The question is simple: for which pressure does the lattice parameter c of Ta2C (CdI2 type) come to 4.8895 Å, within a margin of 0.0030 Å? Calculations with rev-vdW-DF2 in CP2K supply the answer. The calculations can only be run at a fixed set of settings, however: 0, 3, 6 and 9 GPa.

The first run, at 0 GPa, gives 4.9394 Å. At this point the value is too high. It is well established that pressure usually shortens the lattice parameters, so 3 GPa is the sensible next step. It gives 4.9218 Å. A linear estimate from the last two runs points to roughly 8.5 GPa, so the next run is at 9 GPa, the nearest available, giving 4.8890 Å. That is within the tolerance, so the search stops here.